### Finding the share of W replaced by Mo that gives WO3 (P6/mmm) a chosen transverse speed of sound

I want to find the share of W replaced by Mo at which WO3 (P6/mmm) has a transverse speed of sound of 5.08 km/s, within 0.04 km/s. For this I use PBE in the unnamed code. Runs are possible at 0, 33.3, 66.7 and 100 %, and at no other settings.

I begin at 33.3 %, which gives 4.47 km/s. So far the result is too low, but one point alone does not show the direction. At 66.7 % I obtain 4.73 km/s. The value moved towards the target without reaching it, so I go further, to 100 %. It gives 5.09 km/s. This is close enough to the target of 5.08 km/s, and the search ends after three runs. For exactly 5.08 km/s, interpolation between the runs gives about 99.1 %.